Screening crystals that contain platinum for a given Young's modulus

The aim of this search is a Young's modulus of 182.90 GPa within 8.00 GPa among 12 crystals that contain platinum. The Young's modulus of each candidate was calculated individually with PBEsol in VASP 6.6.1.

The volume per atom of each candidate is known from earlier calculations and is listed below.

```
candidate       structure  volume per atom (Å³)
Pt2Si              I4/mmm                15.292
AuPt7               Fm-3m                15.231
TiPtGe       half-Heusler                17.276
K2PtH4             I4/mmm                17.816
FeCoPt2              Pmmm                13.191
PtBi            NiAs type                22.630
Al3PtRhIr            P4mm                13.653
LiAgPtSn            F-43m                16.332
K2PtCl4            P4/mmm                28.522
Ti4Pt4SnPb3         P-43m                20.163
AgPt            NiAs type                15.622
Ag3Pt                Pmmm                16.087
```

For crystals that contain platinum, earlier calculations show that the Young's modulus mostly falls as the volume per atom rises: a larger volume per atom usually comes with a lower Young's modulus. This guided my choice.

1. The Young's modulus of FeCoPt2, the first candidate, is 282.39 GPa.
2. Since the result exceeds the target, the next candidate has a larger volume per atom. I took K2PtH4 (17.816 Å³) and obtained 22.30 GPa.
3. From a linear estimate based on the last two results, the target corresponds to a volume per atom near 14.960 Å³. The closest remaining candidate is AuPt7, with 15.231 Å³. Its result is 182.51 GPa.

With this result, the crystal meets the target value 182.90 GPa, and no further candidates were needed.